Using PBEsol in VASP, the density is calculated for candidates from 11 crystals that contain yttrium in turn until one lies within 0.2 g/cm³ of 3.8 g/cm³. The candidates and their known mean atomic mass are as follows.

```
candidate          mean atomic mass (u)
YScAg6 (R-3m)                      97.6
LaYTe3 (P3m1)                     122.1
YAlSe3 (R-3c)                      70.6
YSc3Si6N8O6 (Cm)                   25.0
Y2Fe3CoB4 (C222)                   44.8
YScIn2N4 (P4/mmm)                  52.4
YAlGa2N4 (I-4m2)                   38.9
KYSn2O6 (Amm2)                     46.1
LuYPt2Sb2 (P-4m2)                 149.6
Y4S5O (P2_12_12)                   53.2
YSc7N8 (P4/mmm)                    32.2
```

Among crystals that contain yttrium, a higher mean atomic mass has mostly gone with a higher density in earlier results. The choice of candidates follows this trend.

YScAg6 is calculated first and gives 8.7 g/cm³.

The value exceeds the target, so the search moves to a lower mean atomic mass. YSc3Si6N8O6, at 25.0 u, gives 3.7 g/cm³.

At 3.7 g/cm³, YSc3Si6N8O6 reaches the target. In total, two runs were needed.